Sought: one of 10 crystals that contain magnesium with a band gap of 1.76 eV, within 0.10 eV. Candidates are calculated one at a time with r2SCAN in GPAW 26.7.0. Values of the formation energy, taken from earlier calculations, are listed for all candidates.

```
candidate            formation energy (eV/atom)
Lu2MgTiO6 (P4/mmm)                        -3.12
Mg3HgS4 (P3m1)                            -1.31
Mg4Cd4Te5Se3 (Pm)                         -0.91
Ba2MgWSe6 (Fm-3m)                         -1.23
MgHfAl2O6 (P4/mmm)                        -2.88
MgAlMo4 (C2/m)                             0.07
MgNi2Sn (Heusler)                         -0.23
Mg2CuGe (F-43m)                            0.12
Mg4PbAs2P2 (P4/mmm)                       -0.34
Mg2Cd3Hg3S8 (P222)                        -0.82
```

Within crystals that contain magnesium, earlier results show formation energy and band gap mostly moving in opposite directions, a higher formation energy with a smaller band gap. This guides the search.

MgNi2Sn is calculated first and gives 0.00 eV. The value falls short of the target, so the next candidate has a lower formation energy. Mg3HgS4, at -1.31 eV/atom, gives 1.77 eV. The result is within the tolerance. This crystal is the one sought, found after two runs.